To find the pressure that brings the minimum direct gap of H4SeCN2 (P2_12_12) to 2.84 eV (within 0.02 eV), I ran a series of PBEsol+D3(BJ) calculations with PySCF 2.15.1. The crystal structures were relaxed beforehand with HSE06+D3, not with the method used for these values. For this one, runs can be done at 0, 1, 2 and 3 GPa and nowhere in between.

The first run, at 0 GPa, gives 3.20 eV. Too high on the first try, and that try was already at one end of the range. So the remaining candidates all lie on one side, and the next run uses 2 GPa, giving 2.85 eV. That meets the target within the tolerance, and the search ends here.